We want the strain along [100] under uniaxial stress that brings the minimum direct gap of Si3Ge2Sn (Imm2) to 0.316 eV. A deviation of up to 0.002 eV is accepted. The runs use LDA, in CP2K 2026.2. Runs are only possible at -2.4, -1.6, -0.8 and 0 %.

The first run is at 0 %. It gives 0.319 eV. Starting at an extreme setting gave a value that was too high. Only one direction is now open. The next run uses -1.6 % and returns 0.272 eV. The target is now bracketed by -1.6 % and 0 %. In between lies -0.8 %. There the value is 0.315 eV. That lies within the tolerance. The search is complete after three runs. For a more precise answer, interpolate between the runs. Exactly 0.316 eV corresponds to about -0.600 %.

Here are all the runs from this section, listed in the order they were made.

```
strain (%),minimum direct gap (eV)
0,0.319
-1.6,0.272
-0.8,0.315
```